Using HSE06+D3 in VASP 6.6.1, I look for the pressure at which H2C9S2N2Cl2 (P-1) reaches a lattice parameter a of 5.962 Å, within 0.010 Å. The settings I can compute are limited to 0, 0.5, 1, 1.5 and 2 GPa.

At 0 GPa, the result is 6.186 Å.

Result so far: too high. It is known that pressure usually shortens the lattice parameters, which points to 0.5 GPa. That run gives 6.077 Å.

Drawing a straight line through the last two results puts the target near 1.03 GPa. At 1 GPa, the nearest setting, I obtain 5.996 Å.

Right direction, but too short a step. I continue to 2 GPa and get 5.924 Å.

A linear estimate from the two latest runs gives about 1.47 GPa. The closest setting I can use is 1.5 GPa. It gives 5.968 Å.

This result lies within the tolerance of the target, and I stop after five runs.